We look for the pressure at which SrTi2SnO6 (P4/mmm) has a lattice parameter a of 3.886 Å, within 0.001 Å, and run PBEsol calculations in Quantum ESPRESSO 7.5 to find it. We pick the answer from 0, 1.5, 3 and 4.5 GPa, because those are the only settings we can run.

Starting at 0 GPa, we obtain 3.896 Å.

With the value too high, we turn to 3 GPa, because pressure usually shortens the lattice parameters. This run gives 3.876 Å.

Fitting a straight line to the last two runs puts the target near 1.5 GPa. We take 1.5 GPa, the closest setting, which yields 3.886 Å.

With this result inside the tolerance, the search is complete.